The aim is to set the strain along [001] under uniaxial stress so that TiTaNb2Co4 (Amm2) reaches a uniaxial stress of −2.65 GPa, to within 0.30 GPa. Calculations with PBEsol in VASP 6.6.1 are used for this. Only a fixed set of settings is allowed: -1.6, -0.8, +0.8 and +1.6 %.

The first run is at +0.8 %. It gives 1.27 GPa. The current value is too high. It is known that more stretching needs more tensile stress. This points towards −0.8 %, which gives −1.34 GPa. A linear estimate from the last two points puts the target near −1.60 %. We run at −1.6 %, the closest setting on offer, and get −2.78 GPa. That lies within the tolerance. The search is complete after three runs.